**Selecting one of the crystals that contain hafnium by its volume per atom**

The question is which of 16 crystals that contain hafnium reaches a volume per atom of 15.768 Å³ to within 0.200 Å³. Candidates are calculated one after another with MS2 in GPAW. The candidates with their known mean atomic mass are as follows.

\begin{tabular}{lr}
\hline
candidate & mean atomic mass (u) \\
\hline
CaHfN2 (P4/nmm) & 61.6 \\
HfO2 (I4\_1/amd) & 70.2 \\
HfC (zinc blende) & 95.3 \\
HfAu2Sn (Heusler) & 172.8 \\
HfNi2Sn (Heusler) & 103.6 \\
HfSnO3 (cubic perovskite) & 69.0 \\
LiHfAlPd (F-43m) & 79.7 \\
HfC (rock salt) & 95.3 \\
Hf2CoPt2Si4 (Imm2) & 102.0 \\
HfPdGe (half-Heusler) & 119.2 \\
HfAl (Cmcm) & 102.7 \\
HfIr (P4/mmm) & 185.4 \\
HfGe (zinc blende) & 125.6 \\
HfMnIrGe (F-43m) & 124.6 \\
HfPt2Sn (Heusler) & 171.8 \\
HfRhAs (half-Heusler) & 118.8 \\
\hline
\end{tabular}

Within crystals that contain hafnium, the mean atomic mass and the volume per atom have so far tended to rise together, those with a higher mean atomic mass mostly having a larger volume per atom. This informs the selection.

The first candidate is HfRhAs, and its volume per atom comes out at 18.179 Å³.

Above target. Next: HfC (zinc blende), lower mean atomic mass (95.3 u). Result: 15.770 Å³.

The crystal sought has thus been found, and the search is complete.